Using UPET with PET-OMat-S, we calculate the shear modulus of 12 crystals that contain aluminium one at a time, until one reaches 43.1 GPa within 4.0 GPa. Before starting, it helps to recall the formation energy of the candidates, known from earlier calculations:

| candidate | structure | formation energy (eV/atom) |
|---|---|---|
| TiAlCoRh | P4mm | -0.739 |
| Al4NiCu2Rh | Pmm2 | -0.539 |
| Al5NiRh2 | Pmm2 | -0.592 |
| AlGa2In3As3P3 | P31m | -0.274 |
| Ti8Al2C3N3 | P3m1 | -1.169 |
| Y3AlIn2N6 | P31m | -0.963 |
| Ti2AlAg | I4/mmm | -0.170 |
| Ta3Al3C5 | P6_3/mmc | -0.331 |
| Al3CoNiRh | Immm | -0.744 |
| AlGa2BAs4 | R3m | -0.140 |
| Al2GaBN4 | Aem2 | -0.998 |
| AlInSbN | P3m1 | -0.009 |

To choose among the candidates, we use a trend seen in earlier results for crystals that contain aluminium: those with a higher formation energy mostly show a lower shear modulus. Our starting candidate is Ti8Al2C3N3. Its shear modulus turns out to be 128.7 GPa. The result is above the target. We therefore choose a candidate with a higher formation energy, namely Ta3Al3C5 at -0.331 eV/atom, and obtain 127.6 GPa. That lies above the target, so we look for a higher formation energy. The choice is AlInSbN, whose formation energy is -0.009 eV/atom, and the result is 18.8 GPa. The last two results give a linear estimate. The target should lie at a formation energy of about -0.081 eV/atom. Among those left, AlGa2BAs4 is closest at -0.140 eV/atom. It yields 42.6 GPa. This is close enough to the target, so we have found the crystal in question.